### Tuning the uniaxial stress of InP (zinc blende) through the strain along [111] under uniaxial stress

For InP (zinc blende), the strain along [111] under uniaxial stress is varied until the uniaxial stress reaches -1.5 GPa within 0.2 GPa, with each run calculated by PBEsol in VASP 6.6.1. At settings other than -2, -1, +1 and +2 %, no runs could be done.

Starting at +2 % gives a value of 2.1 GPa.

Up to this point the value was too high. It is known that more stretching needs more tensile stress, so the search moved to -1 % and obtained -1.1 GPa.

The value approached the target but did not reach it, so -2 % is tried next and gives -2.1 GPa.

Settings -2 % and -1 % are neighbours, and their results bracket -1.5 GPa. Since neither result falls within the tolerance, no setting was found. The closest result, -1.1 GPa, belongs to -1 %. A linear estimate places the target at about -1.4 %.

All of these runs are collected in the following table in the order they were carried out.

| strain (%) | uniaxial stress (GPa) |
|---|---|
| 2 | 2.1 |
| -1 | -1.1 |
| -2 | -2.1 |